Finding the pressure that gives NbPt3Se2S6 (P2/m) a target mean nearest-neighbour distance

Here we search for the pressure that brings the mean nearest-neighbour distance of NbPt3Se2S6 (P2/m) to 2.418 Å within 0.001 Å, using PBE+D3(BJ) in GPAW. Our choice is restricted to 0, 2, 4, 6 and 8 GPa, because these are the only settings at which a run can be done.

The starting run at 6 GPa comes out at 2.412 Å. So far the result is too low. We know that pressure usually brings the atoms closer together, and this tells us which side to move to. The next setting is 2 GPa, and it gives 2.425 Å.

Drawing a straight line through the last two points, we expect the target at about 4.2 GPa. At 4 GPa, the nearest setting we can use, the result is 2.418 Å. That is within the tolerance, and the search ends here.